It is to be found which of 15 crystals that contain calcium reaches an effective electron mass of 0.694 mₑ to within 0.020 mₑ. For this, WC calculations in SIESTA are run on one candidate at a time.

The following table lists the minimum direct gap of the candidates, taken from earlier calculations.

| candidate | minimum direct gap (eV) |
|---|---|
| CaMgNCl (I-4m2) | 1.4 |
| CaF2 (fluorite) | 7.5 |
| CaCdPF (P4/nmm) | 1.3 |
| Ca2TiPbO6 (Fm-3m) | 1.9 |
| CsCaF3 (cubic perovskite) | 7.2 |
| RbKCa2F6 (Fm-3m) | 6.5 |
| Ca2SO (Pmma) | 0.8 |
| CaMgAsI (Pmm2) | 1.4 |
| CaPbF4 (R-3m) | 4.9 |
| Ba2CaB2O6 (R-3m) | 4.4 |
| BaCaZr2O6 (Amm2) | 3.6 |
| CaTiO3 (cubic perovskite) | 2.3 |
| CaHfO2F2 (R3m) | 4.5 |
| CaMgNF (I-4m2) | 0.9 |
| CaMg2BiP (P3m1) | 0.6 |

The selection is guided by a trend seen in earlier results for crystals that contain calcium: where the minimum direct gap is larger, the effective electron mass is mostly larger as well. A first calculation was made for CaTiO3, giving 0.518 mₑ. The value is too low. The search moves to a larger minimum direct gap. For BaCaZr2O6, with 3.6 eV, the result is 0.700 mₑ. With this result, the crystal sought is identified, and the search is stopped.